Candidate search for a specified ionisation energy among films with (11-20) faces

This search looked for a crystal among 10 films with (11-20) faces whose ionisation energy was 5.413 eV to within 0.050 eV. Each candidate was calculated separately with PBEsol in VASP. Values of band gap for each candidate, taken from earlier calculations, were as follows.

```
candidate           crystal structure                    film  band gap (eV)
AlInSbP(11-20)                   P3m1                   6.4 Å          0.709
Zn2Cd2TeS3(11-20)                   –  8 Å, Te at the surface          2.160
Ge5Sn(11-20)                     P3m1         8.2 Å, H-capped          0.759
Al2Ga3As5(11-20)                  R3m                   4.0 Å          1.632
CdPbTeS(11-20)                    R3m                   8.4 Å          1.116
SiGe3Sn2(11-20)                  P3m1         8.4 Å, H-capped          0.904
MgCdTe2(11-20)                    R3m                  11.4 Å          1.764
Zn3Cd2Se2S3(11-20)                R3m                   4.0 Å          2.467
Cu2AsBr(11-20)                   P3m1                   5.3 Å          0.315
GeSnPbC(11-20)                   P3m1                   8.1 Å          0.385
```

Among films with (11-20) faces, a larger band gap had mostly gone with a higher ionisation energy in earlier results, and the choice was guided by this.

For the first candidate, Cu2AsBr(11-20), the calculated ionisation energy was 4.814 eV. The value was too low. The search moved to a larger band gap with CdPbTeS(11-20) (1.116 eV), which gave 4.829 eV. The result was below the target, so the next candidate had a larger band gap. This was MgCdTe2(11-20) (1.764 eV), which gave 5.531 eV. A straight line through the last two results put the target at a band gap of about 1.655 eV. Of the remaining candidates, Al2Ga3As5(11-20) came nearest, with 1.632 eV, and it gave 5.393 eV. With a result within the tolerance around the target of 5.413 eV, this crystal was taken as the match after four runs.